Among 13 crystals that contain nitrogen, we want one whose effective electron mass is 0.36 mₑ, within 0.01 mₑ. The effective electron mass is calculated for each candidate in turn, with LDA in CP2K.

Earlier calculations give the following band gap for each candidate.

```json
[
  {"candidate": "AlB5N6 (P-62m)", "band gap (eV)": 3.7},
  {"candidate": "InBN2 (P-62m)", "band gap (eV)": 0.9},
  {"candidate": "ScAlIn2N4 (Pm)", "band gap (eV)": 1.3},
  {"candidate": "B4PN3 (P-43m)", "band gap (eV)": 1.7},
  {"candidate": "GaAlN2 (P-4m2)", "band gap (eV)": 3.0},
  {"candidate": "ScAl2In2N5 (R3m)", "band gap (eV)": 1.3},
  {"candidate": "Mg2SiGeN4 (P2_1)", "band gap (eV)": 3.7},
  {"candidate": "AlGa3In2N6 (Cm)", "band gap (eV)": 1.2},
  {"candidate": "ScAlGaN3 (Cm)", "band gap (eV)": 3.1},
  {"candidate": "Ti2BrN2Cl (Pmm2)", "band gap (eV)": 0.5},
  {"candidate": "MgGeN2 (I-42d)", "band gap (eV)": 3.0},
  {"candidate": "In2NCl (Pmn2_1)", "band gap (eV)": 0.9},
  {"candidate": "Y2GaInN4 (Pm)", "band gap (eV)": 0.7}
]
```

Within crystals that contain nitrogen, the effective electron mass is mostly larger when the band gap is larger, based on earlier results. We lean on that here.

For the first candidate, ScAlIn2N4, the effective electron mass is 0.24 mₑ. Too low. Next is B4PN3, whose band gap is larger at 1.7 eV, and it gives 0.35 mₑ. The search is done, since this crystal is the match. Total: two runs.